We set out to find which share of Tl replaced by In gives TlS (I4/mcm) a mean nearest-neighbour distance of 2.805 Å, within 0.002 Å, by calculating with PET-OMat-S in UPET. Only certain settings are open to the calculations here, namely 0, 25, 50, 75 and 100 %.

The opening run is made at 75 % and returns 2.735 Å. This is below the target, but one run alone cannot say in which direction to move. A second run at 25 % gives 2.800 Å.

That moved in the right direction but fell short, so we go further, to 0 %, and get 2.805 Å. This falls within the tolerance of the target, and the search ends after three runs.